This entry records the search for the share of S replaced by Bi at which the lattice parameter a of CaS (rock salt) reaches 5.7618 Å, within 0.0100 Å. Each run is a MACE-MPA-0 calculation performed in MACE. Calculations are available only at the following settings: 0, 6.25, 12.5 and 25 %.

A first calculation at 12.5 % returns 5.8522 Å. This is above the target. Since a single run does not show which direction to take, a second run is made at 6.25 %. It gives 5.7893 Å. The change went the right way but fell short of the target. The setting is therefore moved further, to 0 %, where the result is 5.7237 Å. No available setting meets the tolerance. The target of 5.7618 Å lies between the results for the neighbouring settings 0 % and 6.25 %, but neither is close enough. The closer of the two is 6.25 %, with 5.7893 Å. Linear interpolation between the two results reaches the target at about 3.6 %.